The question is which of 9 crystals with the zinc-blende structure that contain sulfur reaches a lattice parameter a of 4.861 Å, to within 0.060 Å. Each candidate is calculated separately with r2SCAN+rVV10, using VASP. For every candidate, the mean atomic mass is already known. It is listed in the table below.

| candidate | mean atomic mass (u) |
|---|---|
| CdS | 72.23 |
| MgS | 28.18 |
| BeS | 20.54 |
| PbS | 119.63 |
| ZnS | 48.72 |
| HgS | 116.33 |
| HS | 16.53 |
| GeS | 52.34 |
| SnS | 75.38 |

The choice is guided by earlier results for crystals with the zinc-blende structure that contain sulfur. In these, the crystals with a higher mean atomic mass mostly also have a larger lattice parameter a. Starting with CdS, we obtain 5.859 Å. The value exceeds the target, so a crystal with a lower mean atomic mass comes next. For HS, with 16.53 u, the result is 4.382 Å. Linear estimate from the last two results: mean atomic mass about 34.59 u. The nearest remaining candidate, MgS at 28.18 u, gives 5.639 Å. From the last two results, a straight line points to a mean atomic mass near 20.97 u. BeS is nearest among those left, with 20.54 u, and gives 4.863 Å. This matches the target of 4.861 Å within the tolerance, so this crystal is the one we are looking for.